The aim is to find, among 12 crystals that contain tantalum, one with a formation energy of -1.0974 eV/atom, within 0.0500 eV/atom. Candidates are calculated one by one with PBEsol in VASP.

Each candidate's volume per atom is already known from earlier calculations, as listed below.

| candidate | structure | volume per atom (Å³) |
|---|---|---|
| TaCrAl10 | P312 | 15.21 |
| TaNb3Al8 | Cm | 15.89 |
| Ta2CrN3 | P-62m | 10.62 |
| TiTaAl3Co3 | R-3m | 13.16 |
| TaVH | Cm | 11.03 |
| TiTaRe2 | P4mm | 15.38 |
| TaNb2P3 | Imm2 | 15.52 |
| TaW | Cmmm | 16.52 |
| Ta5WC6 | C2/m | 10.84 |
| HfTiTa2O8 | Cmm2 | 11.66 |
| TaSi2 | I4/mmm | 14.42 |
| TiTaN2 | Amm2 | 10.13 |

The choice is guided by earlier results for crystals that contain tantalum: where the volume per atom is larger, the formation energy is mostly higher as well. Starting with TaNb3Al8 gives -0.3130 eV/atom. Above the target. TiTaAl3Co3 has a smaller volume per atom, 13.16 Å³, and gives -0.2643 eV/atom. TiTaAl3Co3 breaks the rule of thumb by moving away from the target. The volume per atom is not the only factor. The search continues from here. Since the value is too high, TaVH is tried next for its smaller volume per atom of 11.03 Å³. It gives -0.1753 eV/atom. Contrary to the guide, TaVH moves the result away from the target. Other factors besides the volume per atom matter here. The search continues. Since the value is too high, TiTaN2 is tried next for its smaller volume per atom of 10.13 Å³. It gives -1.4718 eV/atom. By a straight line through the two latest results, the target lies near a volume per atom of 10.39 Å³. Ta2CrN3, at 10.62 Å³, is nearest and gives -1.1192 eV/atom. This crystal meets the target of -1.0974 eV/atom, and the search ends after five runs.